We look for the share of Cl replaced by Br that brings the volume per atom of Mg4AsCl5 (P-62m) to 27.03 Å³, with a tolerance of 0.20 Å³, using PBEsol calculations in VASP. The runs are restricted to 0, 20, 60, 80 and 100 %, and no other settings can be used.

The first calculation is made at 0 % and gives 24.88 Å³. At the extreme setting the value is too low. With no setting further out to try, the search has to continue on the opposite side, and 60 % is the next candidate. Its result is 26.32 Å³. That moved the value the right way, though not far enough. Going further, to 80 %, gives 27.47 Å³. No available setting meets the target. The results for the neighbouring settings 60 % and 80 % bracket 27.03 Å³, yet both lie outside the tolerance. The best we can do is 80 %, which gives 27.47 Å³, and linear interpolation puts the target at roughly 72 %.